The question for SrS (rock salt) is at which biaxial strain in the (111) plane its density reaches 3.590 g/cm³, within 0.008 g/cm³. We answer it with PET-MAD-S 1.6+D3(BJ) calculations in UPET. The available settings are 0, +1.5, +3 and +4.5 %, and any answer must come from this list.

Our first calculation was done at +3 %. It gives 3.532 g/cm³. Our current value was too low. Physics helps here: stretching a crystal usually lowers its density. That fixes the side of the next setting, +1.5 %, and the run there gave 3.588 g/cm³. The value is within the tolerance, and we stopped the search at this point, after two runs in total.